Which biaxial strain in the (001) plane brings the maximum zone-centre phonon frequency without LO shift of Si2Ge (C2/m) to 509.58 cm⁻¹, within 3.00 cm⁻¹? Tersoff calculations in LAMMPS are made at several settings to find out. Runs are available only at -3, -1.5, 0, +1.5 and +3 %.

The run at +1.5 % comes first and gives 516.25 cm⁻¹.

Too high, but the direction is not yet known, so the next run is at −1.5 %. It gives 546.74 cm⁻¹.

Going the other way, to +3 %, gives 500.67 cm⁻¹, since the last step was in the wrong direction.

The search ends without a match. The target of 509.58 cm⁻¹ lies between the results for +1.5 % and +3 %, which are adjacent settings. Neither is within the tolerance. The nearer one is +1.5 %, with 516.25 cm⁻¹, and linear interpolation puts the target at about +2.1 %.